# Finding the pressure at which InSe (P6_3/mmc) reaches a target density

Which pressure gives InSe (P6_3/mmc) a density of 5.647 g/cm³, within 0.020 g/cm³? Runs with PBE+D3(BJ) in VASP are carried out until this is settled. The setup permits calculations at 0, 0.5, 1, 1.5 and 2 GPa, and no other values can be chosen.

A first calculation is made at 0 GPa. The result is 5.447 g/cm³. The value obtained so far is too low. Since pressure raises the density, the next run uses 0.5 GPa, which gives 5.548 g/cm³.

A linear estimate from the last two runs places the target near 0.99 GPa. We therefore run at 1 GPa, the closest setting available, and obtain 5.636 g/cm³. This agrees with the target of 5.647 g/cm³ within the tolerance, which concludes the search after three runs.

The following table records each of the preceding runs, arranged in the order in which they were made.

| pressure (GPa) | density (g/cm³) |
|---|---|
| 0 | 5.447 |
| 0.5 | 5.548 |
| 1 | 5.636 |